The aim was to find the share of I replaced by F for which KI (rock salt) has a band gap of 9.09 eV, to a tolerance of 0.20 eV. Calculations were carried out with PBE0@PBE in GPAW 26.7.0. Structural relaxation had been performed separately, using PBEsol, before the properties were calculated. Runs are available at 0, 25, 50, 75 and 100 % and at no other settings.

An initial calculation at 50 % returned 6.14 eV.

The result lies below the target. To establish the trend, a second point was calculated at 25 %, giving 6.04 eV.

As the result moved the wrong way, the next point was chosen on the opposite side, at 100 %, where the value was 9.21 eV.

The result is within the tolerance, and no further runs were needed. In total the search took three runs.

An interpolation between the runs indicates that 9.09 eV itself would be obtained at roughly 98.0 %.